Goal: find the pressure at which the mean nearest-neighbour distance of ScInN2 (R-3m) is 2.284 Å, give or take 0.002 Å. The calculations are done with SevenNet-l3i5 in SevenNet 0.13.0. Only a fixed set of settings is available for runs, namely 0, 2, 4, 6 and 8 GPa.

The first run, at 0 GPa, gives 2.301 Å. So far the result is too high. The physics helps here: pressure usually brings the atoms closer together. Following that, we go to 4 GPa, which gives 2.284 Å. With that, the result is inside the tolerance and no further runs are needed.